## Determination of the biaxial strain in the (11-20) plane that sets the minimum direct gap of YAlO3 (P6_3/mmc)

Calculations with PBE0@PBE in GPAW determine which biaxial strain in the (11-20) plane brings the minimum direct gap of YAlO3 (P6_3/mmc) to 6.07 eV, within 0.02 eV. The geometries had been relaxed with PBE before the present calculations. Runs are possible only at the following settings: 0, +1.5, +3 and +4.5 %.

A first calculation at +4.5 % gives 5.93 eV.
The first run used the outermost setting and gave a value that is too low. Only settings on one side remain, so the next run uses +3 %. It gives 6.08 eV.
The value is within the tolerance. The search ends.
By interpolation, the value would equal 6.07 eV exactly at about +3.10 %.